### Finding the pressure at which In2Au (antifluorite) reaches a target lattice parameter a

We sought the pressure at which the lattice parameter a of In2Au (antifluorite) reaches 6.42 Å, within 0.02 Å, using WC calculations in SIESTA 5.4.2. Only the settings 0, 2, 4 and 8 GPa are accessible in the present set of runs.

The first run, at 0 GPa, gives 6.58 Å. At this stage the result was too high. It is known that pressure usually shortens the lattice parameters, so 4 GPa was chosen next, giving 6.47 Å. That step was correct in direction but too short. At 8 GPa, further on, the result is 6.39 Å. Linear interpolation between the results for the adjacent settings 4 GPa and 8 GPa reaches the target of 6.42 Å at about 6.5 GPa, but no available setting lies there. Both results fall outside the tolerance, and the closer one, 6.39 Å, belongs to 8 GPa.